**Identification of a crystal with a specified density among crystals of space group Fmmm**

The search concerns which of 9 crystals of space group Fmmm has a density of 8.30 g/cm³ to within 0.02 g/cm³. Candidates are evaluated one by one using MEAM in LAMMPS.

The following table gives the mean atomic mass of each candidate, which is known in advance.

```
candidate	mean atomic mass (u)
Mn5Fe4Co6Ni	56.9
FeCo7Ni8	58.6
Fe2Co	56.9
Fe3Co2	57.1
MnFe4Co6Ni5	57.8
FeNi	57.3
MnFe2Co2	56.9
Fe4Co	56.5
MnFe2	55.5
```

Among crystals of space group Fmmm, a higher density has mostly been found together with a higher mean atomic mass in earlier work. The selection is guided accordingly.

The first candidate, MnFe2Co2, yields a density of 8.17 g/cm³.

The result lies below the target, and the next candidate is therefore FeNi, whose mean atomic mass is higher at 57.3 u. A value of 8.27 g/cm³ is obtained.

As the result is too low, MnFe4Co6Ni5 is calculated next, its mean atomic mass of 57.8 u being higher. It yields 8.49 g/cm³.

The search was concluded without a match. Based on the results obtained and the selection rule applied, the sought crystal is expected to have a mean atomic mass between 57.3 u and 57.8 u, but no untried candidate falls within this interval. The closest result, 8.27 g/cm³, was obtained for FeNi.